Locating a crystal of required band gap among crystals that contain cadmium

Among 10 crystals that contain cadmium we look for a crystal whose band gap is 3.212 eV to within 0.100 eV. Each candidate is calculated separately with LDA (VWN), using FLEUR. Before these calculations, the structures had been relaxed with a different method, PBEsol. The mean atomic mass of each candidate is already known and listed below.

| candidate | structure | mean atomic mass (u) |
|---|---|---|
| EuCd2Ag3 | Cmmm | 117 |
| ZnCd2SeS2 | Imm2 | 72 |
| Cr2CdSe4 | spinel | 76 |
| MgCd2SeS2 | Imm2 | 65 |
| SrCd3F8 | Pm-3m | 48 |
| Cd3Hg2Se5 | I-4m2 | 113 |
| ZnCdSnO4 | Imma | 51 |
| Hf2ZnCdO6 | R3 | 63 |
| Cd2AsH | P4/mmm | 75 |
| MgCdTe2 | P-4m2 | 98 |

For crystals that contain cadmium, earlier results suggest that a higher mean atomic mass usually comes with a smaller band gap, so the choice follows that trend.

We start with Cd3Hg2Se5, which gives 0.000 eV.

The last value is too low. Choosing a lower mean atomic mass leads to SrCd3F8, with a mean atomic mass of 48 u, which gives 3.264 eV.

Since this value is within the tolerance of the target, the crystal is the one sought, found after two runs.